Formation energy across crystals that contain sulfur: progress toward a match

We set out to find which of 12 crystals that contain sulfur has a formation energy of -0.30 eV/atom, within 0.04 eV/atom, calculating the formation energy with PBEsol in VASP for one candidate at a time.

Below, each candidate appears with its mean atomic mass, which was available from the outset.

| candidate | structure | mean atomic mass (u) |
|---|---|---|
| TiSeS | Cm | 52.97 |
| BaHf2PbS6 | P4/mmm | 89.39 |
| Mg4Se3S | Cm | 45.77 |
| TiS | R-3m | 39.96 |
| WMoS6 | P4/mmm | 59.02 |
| La2VFeS6 | Fm-3m | 57.70 |
| Sn2SeS | C2/m | 87.11 |
| NaAlS2 | I4_1/amd | 28.52 |
| PdPt3TeS3 | Pm | 114.43 |
| ZnSnS2 | Pmmm | 62.05 |
| Zn3Hg2Se4S | R3m | 94.53 |
| KSbS2 | C2/c | 56.24 |

Earlier results for crystals that contain sulfur show that those with a higher mean atomic mass mostly also have a higher formation energy, and this was used to guide the choice of candidates. For BaHf2PbS6, the first candidate, the formation energy turned out to be -1.41 eV/atom. The result was too low. We therefore chose a candidate with a higher mean atomic mass, PdPt3TeS3 with 114.43 u, and obtained -0.32 eV/atom. With this result the sought crystal had been found, and no further candidates were examined.